The aim is to find, among 10 crystals that contain magnesium, a crystal whose isotopically pure lattice thermal conductivity at 300 K is 6.61 W/(m K) to within 0.90 W/(m K). Candidates are calculated one after another using PBEsol in VASP 6.6.1. Each candidate is listed below together with its known mean atomic mass.

```
candidate  structure  mean atomic mass (u)
MgGeO3           R-3                    29
MgCN2           R-3m                    16
MgCd2O3        P-3m1                    50
Mg2PN3        Cmc2_1                    20
SrMg2N2        P-3m1                    33
MgCdTe2         P3m1                    98
MgTe       NiAs type                    76
Mg5ZnO6       P4/mmm                    24
MgBe3Se4       P-43m                    46
BaMg2Sb2       P-3m1                    86
```

For crystals that contain magnesium, previous results indicate that the isotopically pure lattice thermal conductivity at 300 K is mostly lower where the mean atomic mass is higher. The choice of candidates is guided accordingly. For the first candidate, MgCdTe2, the isotopically pure lattice thermal conductivity at 300 K comes out as 4.68 W/(m K). The last value being too low, BaMg2Sb2 follows, with a lower mean atomic mass of 86 u. It returns 6.35 W/(m K). This candidate satisfies the target within the tolerance, which completes the search after two runs.